For GaInP2 (P3m1) I looked for the biaxial strain in the (0001) plane that gives a maximum zone-centre phonon frequency without LO shift of 363.75 cm⁻¹, accepting a deviation of up to 0.90 cm⁻¹. The calculations were done with r2SCAN in VASP. For this check, calculations are possible at -2.4, -1.2, 0, +1.2 and +2.4 % only, and I cannot add intermediate settings.

Starting point: 0 %, with a result of 358.79 cm⁻¹. Too low. A single run gives no direction, so I added a run at -2.4 % and got 368.67 cm⁻¹. The straight line through the last two results meets the target at about -1.2 %. At -1.2 %, the closest setting, the result is 363.51 cm⁻¹. That meets the target within tolerance. I ended the search after three runs.